Setting the density of CsCoCl3 (P6_3/mmc) by varying the biaxial strain in the (0001) plane

At which biaxial strain in the (0001) plane does the density of CsCoCl3 (P6_3/mmc) come to 3.55 g/cm³, within 0.01 g/cm³? This is determined with r2SCAN in VASP. No settings other than 0, +0.75, +1.5 and +2.25 % were considered in the runs.

The first calculation, at 0 %, results in 3.64 g/cm³. It is known that stretching a crystal usually lowers its density. As the current value is too high, +1.5 % is run next and gives 3.55 g/cm³. The target is thus met within the tolerance after two runs.